Calculations with HSE06 in the unnamed plane-wave code locate the share of Ti replaced by Hf at which the lattice parameter c of TiTe (WC type) comes to 3.6453 Å, accepting a deviation of 0.0200 Å. We compute this quantity only at 0, 33.3, 50, 83.3 and 100 %.

A first calculation at 33.3 % gives 3.6908 Å.

The value exceeds the target. Since one run does not reveal the direction, we calculate a second point at 0 % and obtain 3.6130 Å.

Between 0 % and 33.3 %, two adjacent settings, the result passes through the target of 3.6453 Å without either run landing within the tolerance. The better of the two is 0 %, at 3.6130 Å. A linear estimate puts the crossing at roughly 14 %.